Sought: one of 15 crystals with the fluorite structure with a transverse speed of sound of 4.425 km/s, within 0.090 km/s. Candidates are calculated one at a time with PET-OMAD-S in UPET 0.3.1. Each candidate is listed with its known mean atomic mass:

```
candidate  mean atomic mass (u)
PtSi2                        84
NiCu2                        62
PbCl2                        93
SrCl2                        53
PdSi2                        54
PdGe2                        84
PtSn2                       144
ScH2                         16
IrSn2                       143
VH2                          18
SrF2                         42
LuH2                         59
NiGe2                        68
PtGe2                       113
SiGe2                        58
```

The choice is guided by earlier results for crystals with the fluorite structure: a higher mean atomic mass usually comes with a lower transverse speed of sound.

Starting with VH2 gives a transverse speed of sound of 2.971 km/s. The result lies below the target, so ScH2 is tried next, as its mean atomic mass is lower (16 u). It gives 4.439 km/s. That is close enough to the target, and this crystal is the one looked for.